Which of 11 crystals with the fluorite structure has a minimum direct gap of 6.58 eV, within 0.20 eV? To answer this, PBE0@PBE calculations in GPAW were run for one candidate at a time. Structure relaxation had been done earlier with PBEsol. The candidates and their known mean atomic masses are listed below.

```
candidate,mean atomic mass (u)
PbCl2,93
BaCl2,69
CdF2,50
HfO2,70
CaF2,26
PbF2,82
SrF2,42
BaF2,58
HgF2,80
MgF2,21
CaCl2,37
```

Earlier results for crystals with the fluorite structure showed that those with a higher mean atomic mass mostly had a smaller minimum direct gap. This trend guided the choice of candidates. The first candidate was CaCl2, with a calculated minimum direct gap of 7.18 eV. Since the value exceeded the target, CdF2 was chosen for its higher mean atomic mass of 50 u. Its result was 6.47 eV. The match was found here, after two runs.